Question: at which biaxial strain in the (10-10) plane does the mean nearest-neighbour distance of GaSe (P6_3/mmc) reach 2.496 Å, within 0.001 Å? Calculations with rVV10 in the unnamed plane-wave code answer it. Runs are possible only at -1, 0, +1 and +2 %.

The first run, at -1 %, gives 2.488 Å. With the value too low, the search turns to +1 %, because stretching a crystal usually moves its atoms apart. The run gives 2.498 Å. The results at -1 % and +1 % bracket the target, so 0 %, between them, comes next and gives 2.496 Å. That is within the tolerance. The search ends after three runs.